# The surface energy of BeCo2Si (Heusler) as a function of thickness of a film with (110) faces

Calculations with PBEsol in SIESTA 5.4.2 serve to establish the thickness of a film with (110) faces at which BeCo2Si (Heusler) attains a surface energy of 2.90 J/m², within 0.01 J/m². The available runs are restricted to the settings 3.8, 5.6, 7.5 and 9.4 Å.

The initial run is made at 5.6 Å and gives 2.95 J/m². As the value is too high and its dependence on the setting is not yet known, the next run is placed at 9.4 Å. It gives 2.90 J/m². The value is within the tolerance of the target, so the search stops here, after two runs in total.